To identify, among 14 crystals that contain niobium, a crystal with a density of 4.8 g/cm³ to within 0.3 g/cm³, PET-MAD-S 1.6 calculations in UPET are carried out for one candidate after another.

Each candidate's mean atomic mass is known from the outset and appears in the table that follows.

| candidate | mean atomic mass (u) |
|---|---|
| Hf2TiNbC4 (C2/m) | 68.2 |
| Hf2NbN3 (P-3m1) | 82.0 |
| Nb2GeSnO8 (Cmm2) | 42.1 |
| TaNb2 (cubic Laves) | 122.3 |
| Zr2NbV2Re (C2/m) | 93.9 |
| Nb2Ge2BiSb (P4mm) | 110.3 |
| Ti7Nb2 (P-6m2) | 57.9 |
| TaNbP2O10 (Pm) | 35.4 |
| ZrNbB4 (Pmmm) | 37.9 |
| NbBiSe4 (Cmmm) | 103.0 |
| TaNbW6Si6Ge2 (Fmm2) | 105.7 |
| HfNbCN (P-6m2) | 74.4 |
| Na4NbSbAs4 (I222) | 60.6 |
| TiTa2NbN4 (R3m) | 69.8 |

The choice is guided by earlier results for crystals that contain niobium, in which the density is mostly higher where the mean atomic mass is higher.

Starting with Nb2GeSnO8, one obtains a density of 5.7 g/cm³. The value lies above the target, and TaNbP2O10, whose mean atomic mass of 35.4 u is lower, is tried next. The result is 4.8 g/cm³. This is the crystal that was looked for, and no further candidates need be examined.